The aim was to find the pressure for which the lattice parameter c of KLaZr2O6 (P4/mmm) equals 8.3513 Å within 0.0070 Å. All runs used PBE in SIESTA. Calculations are available only at the following settings: 0, 2.5, 5 and 10 GPa.

The first run, at 0 GPa, gives 8.3919 Å. Because pressure usually shortens the lattice parameters, a value that is too high indicates on which side the target lies. The next run was therefore made at 2.5 GPa and yielded 8.3552 Å. The result is within the tolerance, so no further runs were required.